**The band gap of WO3 (P6/mmm) as a function of share of W replaced by Mo**

We look for the share of W replaced by Mo at which the band gap of WO3 (P6/mmm) reaches 0.54 eV, within 0.04 eV, using r2SCAN in the unnamed plane-wave code. Runs can only be done at 0, 33.3, 66.7 and 100 %.

The first run, at 66.7 %, gives 0.26 eV. Too low so far. To find the right direction, a second run at 100 % is made, giving 0.22 eV.

Wrong direction. We switch to 33.3 % on the other side and get 0.56 eV. The target of 0.54 eV is thus met within the tolerance after three runs.